Of 12 crystals that contain titanium, I want the one whose density is 6.199 g/cm³, within 0.200 g/cm³. Calculations with PBEsol in GPAW are done for one candidate at a time.

Each candidate's mean atomic mass is already available and appears in the table below.

```
candidate          mean atomic mass (u)
Ti2CN (R3m)                          30
ZrTiO4 (F-43m)                       34
Ti2AlAs3 (P-6m2)                     58
Ti3Ni3SiGe2 (P-6)                    55
TiSiAs2O (Cm)                        48
TiNbSi2Ge2 (F222)                    57
HfTi2Nb3C6 (C2/m)                    52
HfTiSi2 (Pmc2_1)                     71
K2TiF6 (P-3m1)                       27
Ti3InC (Pm-3m)                       54
TiTa2Si3Ge3 (C2)                     79
Ti2W (Cmmm)                          93
```

Among crystals that contain titanium, the mean atomic mass and the density have mostly risen together in earlier results: where the mean atomic mass is higher, the density is usually higher. The search uses this as a guide.

The calculation for TiTa2Si3Ge3, the first candidate, gives 8.792 g/cm³.

Above target. The next choice is TiNbSi2Ge2, with a lower mean atomic mass of 57 u, giving 6.356 g/cm³.

The search is complete after two runs, since this crystal is the one that was looked for.